Search over pressure for a target mean nearest-neighbour distance in MgAl2C2 (P-3m1)

The aim here is to find the pressure at which the mean nearest-neighbour distance of MgAl2C2 (P-3m1) reaches 2.091 Å within 0.003 Å, using PBE calculations in GPAW 26.7.0. Runs are available at 0, 2, 4 and 8 GPa and at no other settings, which means the setting in question can only be one of these.

Starting at 0 GPa, the calculation gives 2.114 Å. It is known that pressure usually brings the atoms closer together. With the current value too high, this pointed the search toward 2 GPa, and the run there gave 2.105 Å.

Drawing a straight line through the two most recent points puts the target at roughly 5.1 GPa, and the run at 4 GPa, the nearest available setting, yields 2.097 Å. The change went the right way but fell short, and a run further along, at 8 GPa, yields 2.081 Å. Although 2.091 Å falls between the results of the adjacent settings 4 GPa and 8 GPa, neither lies within the tolerance, so the search ends without a match. The best available setting is 4 GPa, giving 2.097 Å, and interpolating linearly between the two results gives about 5.5 GPa.